Surface energy across films with (11-20) faces: looking for a match

I am searching 10 films with (11-20) faces for a surface energy of 0.158 J/m², within 0.020 J/m², calculating one candidate at a time with PBE in the unnamed code. The mean nearest-neighbour distance for every candidate is known from previous runs. Here they are:

| candidate | crystal structure | film | mean nearest-neighbour distance (Å) |
|---|---|---|---|
| ZnSiN2(11-20) | P3m1 | 10.7 Å | 1.775 |
| Al4NiCu2(11-20) | R3m | 6.9 Å | 2.528 |
| Sn2SeS(11-20) | R-3m | 6.3 Å | 2.809 |
| SrPbCl4(11-20) | R-3m | 10.0 Å | 2.845 |
| Ga2BiSb(11-20) | R3m | 4.5 Å | 2.682 |
| Al4SbAsP2(11-20) | R3m | 10.1 Å | 2.413 |
| In2CS(11-20) | R3m | 5.8 Å | 2.264 |
| CrAgTe2(11-20) | R3m | 4.1 Å | 2.665 |
| CdS(11-20) | wurtzite | 12.6 Å | 2.518 |
| SiGe2Pb(11-20) | P3m1 | 6.3 Å | 2.515 |

Previous results for films with (11-20) faces link a larger mean nearest-neighbour distance with a lower surface energy in most cases, and I choose the next candidate with that in mind.

Starting with Al4NiCu2(11-20), I get a surface energy of 1.174 J/m².

Too high. I moved to SrPbCl4(11-20), whose mean nearest-neighbour distance is larger (2.845 Å), and got 0.163 J/m².

This is within tolerance, so the search ends here after two runs.